At which biaxial strain in the (001) plane does Mg2ZnO3 (Immm) have a minimum direct gap of 5.788 eV? A deviation of up to 0.050 eV is accepted. The search uses PBE0@PBE calculations run in GPAW. The crystal structures had been relaxed with PBEsol before these calculations. Runs are possible only at the following settings: 0, +1.5, +3 and +4.5 %.

Run 1: 0 %. Result: 5.964 eV. The first run used a setting at one end of the range. Its result was too high. Only settings on one side now remain. The next run uses +3 %. It gives 5.399 eV. Drawing a straight line through the last two runs puts the target at about +0.9 %. The run is made at +1.5 %, as close as possible. It gives 5.690 eV. Between 0 % and +1.5 % there is no further setting. Their results enclose the target of 5.788 eV. Each result is outside the tolerance. The nearest is +1.5 %. It gives 5.690 eV. The target would be reached at about +1.0 % on a straight line.